## Finding the share of C replaced by B that gives Nb2Si3C5 (Imm2) a chosen density of states near the Fermi level

This section describes how I searched for the share of C replaced by B at which the density of states near the Fermi level of Nb2Si3C5 (Imm2) equals 0.49 states/eV per atom within 0.01 states/eV per atom, with calculations at the PBEsol level in the unnamed plane-wave code. Only 0, 4, 10 and 20 % can be used as settings.

I started at 4 %, which gives 0.43 states/eV per atom. Because the result is too low and a single point gives no direction, the next run was at 20 %. It yields 0.35 states/eV per atom.

The last step went in the wrong direction, so I moved to the other side, to 0 %. It gives 0.49 states/eV per atom. The value is within the tolerance, so the search was complete after three runs.